Adjusting the biaxial strain in the (11-20) plane to obtain the required mean nearest-neighbour distance in MoSiC2 (P3m1)

For MoSiC2 (P3m1), the biaxial strain in the (11-20) plane is sought at which the mean nearest-neighbour distance equals 1.921 Å within 0.002 Å. The search uses PET-MAD-S 1.6 as implemented in UPET. Runs may be carried out at 0, +1.5, +3 and +4.5 %, and at no other settings.

At +3 %, the starting point, the result is 1.947 Å.

The value so far is too high. Since stretching a crystal usually moves its atoms apart, the next setting lies on the side this indicates, and 0 % gives 1.922 Å.

That lies within tolerance of the target of 1.921 Å, and the search stops after two runs.